The strain normal to the plane of Rh (fcc) as a function of biaxial strain in the (110) plane

Using HISS in the unnamed plane-wave code, we search for the biaxial strain in the (110) plane at which Rh (fcc) has a strain normal to the plane of -0.6 %, to within 0.1 %. Calculations are available only at -2, -1, +1 and +2 %.

The calculation at -2 %, the starting point, gives 1.6 %.

The value so far is too high. Since a crystal that is stretched in a plane usually gets thinner across it, the next run used +1 %, which gave -0.6 %.

The result meets the target of -0.6 % within the tolerance, ending the search after two runs.